At what biaxial strain in the (100) plane does the mean nearest-neighbour distance of Sb4Te3S3 (C2/m) reach 2.763 Å, to within 0.001 Å? We answer this with PBE+D3(BJ) calculations in VASP. Calculations are available only at -1.5, -0.75, 0, +0.75 and +1.5 %, so the answer has to be one of these settings.

Starting at +0.75 %, we find 2.776 Å. Because stretching a crystal usually moves its atoms apart and the current value is too high, the search moves to 0 %. The result there is 2.770 Å.

Fitting a straight line to the last two runs puts the target at about -0.88 %. We take -0.75 %, as close as we can get, and find 2.763 Å. This lies within the tolerance, so 2.763 Å counts as reached after three runs in total.

The following table summarises each run in turn, from first to last.

| strain (%) | mean nearest-neighbour distance (Å) |
|---|---|
| 0.75 | 2.776 |
| 0 | 2.770 |
| -0.75 | 2.763 |